Task: which of 11 crystals that contain silicon has a minimum direct gap of 4.71 eV, within 0.20 eV? We calculate the minimum direct gap with AM05 in VASP, one candidate at a time. The table below shows the mean nearest-neighbour distance for each candidate. These values come from earlier calculations.

| candidate | mean nearest-neighbour distance (Å) |
|---|---|
| Si3GeC4 (Cm) | 1.8941 |
| SiO2 (C2/c) | 1.6147 |
| CdSiAs2 (I-42d) | 2.4370 |
| Ti2Pt2SiGe (P-4m2) | 2.5357 |
| Al2SiGeO7 (Cm) | 1.7038 |
| SiGe (Pmc2_1) | 2.3843 |
| TiSiC2 (R3m) | 1.9272 |
| HfNiSi (half-Heusler) | 2.4741 |
| Si7Ge (Pmm2) | 2.3584 |
| SiGe (R-3m) | 2.3990 |
| Si3Ge5 (P3m1) | 2.4156 |

This rule holds for crystals that contain silicon in earlier results: if the mean nearest-neighbour distance is larger, the minimum direct gap is mostly smaller. It guides the search. The search begins with Si3Ge5, which gives 0.40 eV. This falls short. We try SiO2, with a smaller mean nearest-neighbour distance of 1.6147 Å. It gives 5.76 eV. A straight line through the last two results reaches the target at a mean nearest-neighbour distance of about 1.7716 Å. The nearest remaining candidate is Al2SiGeO7, with 1.7038 Å. We get 3.76 eV. The target was 4.71 eV. Based on the results and the rule behind the search, the mean nearest-neighbour distance of the wanted crystal should lie between 1.6147 Å and 1.7038 Å. No candidate left to try has a mean nearest-neighbour distance there. The nearest value came from Al2SiGeO7: 3.76 eV.